Question: which of 13 crystals of two elements has a maximum instantaneous d-shell moment of 2.41 μB, within 0.04 μB? The maximum instantaneous d-shell moment is calculated with PBEsol+DMFT in w2dynamics, one candidate at a time. Structures: relaxed with PBEsol prior to the calculations reported here. The calculations assume a paramagnet at 600 K.

The maximum lasting d-shell moment of each candidate, known from earlier calculations, is listed below.

```
candidate   structure  max. lasting moment of a d shell (μB)
AgRu           P4/mmm                                   0.45
FeNi2       CdI2 type                                   1.90
Fe2S3            R-3c                                   0.18
NiSe        rock salt                                   0.18
Mn3As           Pm-3n                                   1.35
Co3Cu5           P2/m                                   1.05
CoW         CsCl type                                   0.70
CoPt3      Cu3Au type                                   1.67
MnPd7            Cmmm                                   4.12
FeNi           P4/mmm                                   2.08
Mn3Ge        P6_3/mmc                                   1.56
ZrTi          WC type                                   0.13
CoRh             Amm2                                   0.84
```

For crystals of two elements, earlier results indicate that the maximum instantaneous d-shell moment is mostly larger when the maximum lasting d-shell moment is larger. This is used to select candidates.

MnPd7 is taken first. Result: 4.20 μB.

Since the result exceeds the target, the search turns to CoPt3, whose maximum lasting d-shell moment is smaller, at 1.67 μB. Its result is 1.94 μB.

Linear estimate from the last two points: target at a maximum lasting d-shell moment of about 2.18 μB. Closest remaining candidate: FeNi, at 2.08 μB. Result: 2.50 μB.

From the last two results, a linear estimate places the target at a maximum lasting d-shell moment of about 2.01 μB. The candidate nearest to this is FeNi2, with a maximum lasting d-shell moment of 1.90 μB. It gives 2.42 μB.

With a deviation from 2.41 μB inside the tolerance, this crystal is the one sought.